Adjustment of the transverse strain of WSnO5 (Pmn2_1) by variation of strain along [100] under uniaxial stress

Calculations with PBE in VASP were used to establish at which strain along [100] under uniaxial stress the transverse strain of WSnO5 (Pmn2_1) comes to 0.51 %, with a tolerance of 0.10 %. Only the settings -3, -1.5, +1.5 and +3 % can be used for the runs.

The first run, at +1.5 %, gave −0.48 %.

It is known that a crystal that is stretched in one direction usually shrinks across it. Because the current value is too low, −1.5 % was chosen next, and it yielded 0.51 %. The required value of 0.51 % is reproduced within the tolerance. No further settings were tried.